Target: a Poisson's ratio of 0.221 for ScN (rock salt), within 0.005. Setting to vary: share of N replaced by C. Each value is calculated with PBE in the unnamed code. Only 0, 25, 50 and 75 % can be used as settings.

We start at 25 %. The result is 0.211. That is below the target. A single run cannot tell the direction, so we also try 0 %. It gives 0.190. That moved away from the target. We turn around and try 50 %. The result is 0.236. Result: no setting works. 25 % and 50 % sit next to each other and bracket 0.221. Neither is close enough. The nearest is 25 % at 0.211. Interpolating linearly between them gives about 35 %.